Question: which of these 10 crystals of four elements reaches a Debye temperature of 548 K, within 10 K? I answer it by calculating candidates one by one with PBE in GPAW 26.7.0. I start from the volumes per atom found in earlier calculations, listed here for each candidate.

| candidate | volume per atom (Å³) |
|---|---|
| BaZnAsF (P4/nmm) | 22.08 |
| Cs2SrPbF6 (Fm-3m) | 23.03 |
| SrCaSn2O6 (Fm-3m) | 13.57 |
| Li2AlBS4 (I-4) | 17.66 |
| In2CdTe2Se2 (C2) | 33.58 |
| Ca2WSeO8 (I-4) | 13.23 |
| Al4SbAsP2 (P-42m) | 23.66 |
| Sr2HfGeO6 (Fm-3m) | 12.75 |
| ZnCdHgS3 (P3m1) | 24.28 |
| HfTl2As2S6 (P-3) | 26.69 |

Among crystals of four elements, a larger volume per atom has mostly gone with a lower Debye temperature in earlier results, and this guides my choice.

I start with BaZnAsF, whose Debye temperature comes out as 241 K. The result is below the target. Next I try Sr2HfGeO6, whose volume per atom is smaller (12.75 Å³), and obtain 549 K. That matches the target of 548 K within the tolerance, so I stop here.